This search goes through 10 crystals that contain tellurium to find a band gap of 1.30 eV within 0.05 eV. The calculations use AM05 in Quantum ESPRESSO, one candidate at a time. Before these calculations, the structures were relaxed with r2SCAN. Below, each candidate is listed with its known mean atomic mass.

| candidate | mean atomic mass (u) |
|---|---|
| GaGe2SbTe5 (Cm) | 108.3 |
| AgInTe2 (P-4m2) | 119.5 |
| YTe (rock salt) | 108.3 |
| ZrSnTeS3 (P2) | 72.3 |
| Sn3TeSe2 (C2/c) | 106.9 |
| Sn2TeS3 (C2) | 76.9 |
| ZrSnTeS3 (P2_1) | 72.3 |
| GeBi2Te4 (I-4m2) | 143.0 |
| La2Te2S (P-3m1) | 113.0 |
| RhTe2 (Pa-3) | 119.4 |

Earlier results are available for crystals that contain tellurium. They show that the band gap mostly falls as the mean atomic mass rises, so a higher mean atomic mass points to a smaller band gap. This guides the selection.

The first candidate is YTe, with a band gap of 0.00 eV. This result is too low, so the next candidate should have a lower mean atomic mass. It is ZrSnTeS3 (P2_1), with a mean atomic mass of 72.3 u, and gives 1.31 eV. This crystal is the one that was sought. Its value matches the target of 1.30 eV within the tolerance.